At which strain along a shortest lattice vector under uniaxial stress does GeSnSe2S2 (single layer) have a mean nearest-neighbour distance of 2.5079 Å, within 0.0004 Å? The calculations below, done with WC in GPAW, answer this. We can only run the calculations at -2, -1, 0, +1 and +2 %.

At +2 %, the first run gives 2.5168 Å. The value so far is too high. Since stretching a crystal usually moves its atoms apart, the next run was +1 %, which gave 2.5148 Å. The linear estimate from the last two runs is about −2.5 %. The closest setting available is −2 %, giving 2.5080 Å. This lies within the tolerance of the target, which ends the search.